For ScN (rock salt), which share of Sc replaced by Al brings the Young's modulus to 404 GPa, within 2 GPa? We calculate it with PBEsol, using VASP. Any run has to use one of 0, 25, 50, 75 and 100 %. Settings in between are not available.

The first calculation is at 0 %, and it gives 397 GPa.

The first run used a setting at the end of the range. Its result was too low. Only settings on one side remain. The next run uses 25 %. It gives 403 GPa.

That is inside the tolerance. No further runs are needed.